For AlB2N3 (I-4m2) I look for the biaxial strain in the (100) plane that brings the volume per atom to 7.26 Å³ within 0.01 Å³. The runs are LDA calculations done in VASP. For this question I am restricted to runs at -1, -0.5, 0, +0.5 and +1 %.

At -0.5 % the result is 7.08 Å³.

Because stretching a crystal usually gives it more volume, a value that is too low tells me which side to search. I choose +0.5 % and obtain 7.20 Å³.

Drawing a straight line through the two latest results, I expect the target at roughly +1.00 %. The nearest setting I can use is +1 %. It gives 7.26 Å³.

This meets the target of 7.26 Å³ within the tolerance, so no further run is needed.